**Finding a wanted minimum direct gap among films that contain boron**

I used PBEsol in VASP 6.6.1 to find which of 10 films that contain boron reaches a minimum direct gap of 0.863 eV. The tolerance was 0.070 eV, and each run covered one candidate. Here is the mean nearest-neighbour distance of each candidate, taken from earlier calculations.

```
candidate        crystal structure    film  mean nearest-neighbour distance (Å)
Al2B3As5(11-20)                R3m   7.2 Å                                 2.12
GaBSbAs(11-20)                 R3m   7.7 Å                                 2.19
AlB2N3(100)                  I-4m2   8.1 Å                                 1.59
AlBPN(11-20)                   R3m   4.7 Å                                 1.69
Al4BSb5(100)                  Imm2   8.4 Å                                 2.50
AlBAsN(11-20)                  R3m   4.9 Å                                 1.71
B2CS(11-20)                    R3m   5.8 Å                                 1.62
In2BSb3(100)                  Imm2   8.4 Å                                 2.45
AlB3N4(11-20)                 P3m1   5.4 Å                                 1.47
AlBN2(11-20)                  P3m1  12.8 Å                                 1.58
```

The choice was guided by earlier results for films that contain boron. In those, a larger mean nearest-neighbour distance mostly came with a smaller minimum direct gap.

Al4BSb5(100) came first. Its minimum direct gap is 0.445 eV. The value is too low. Next came GaBSbAs(11-20), with a smaller mean nearest-neighbour distance of 2.19 Å. That gives 0.914 eV. So this is the crystal that meets 0.863 eV.